**Adjusting the pressure to set the minimum optical phonon frequency of Al2Ru (Fddd)**

Let us ask at what pressure the minimum optical phonon frequency of Al2Ru (Fddd) equals 136 cm⁻¹, allowing a tolerance of 1 cm⁻¹. The answer comes from calculations with PBEsol, made in Quantum ESPRESSO. For this question the available settings are 0, 2, 4 and 8 GPa, and the answer must be drawn from among them.

At 0 GPa, the starting point, the result is 133 cm⁻¹. Because the opening run used a setting at the end of the range and fell short, every remaining candidate lies on a single side of it. We take 2 GPa next and obtain 136 cm⁻¹. The result meets the target of 136 cm⁻¹ within the tolerance, which ends the search after two runs.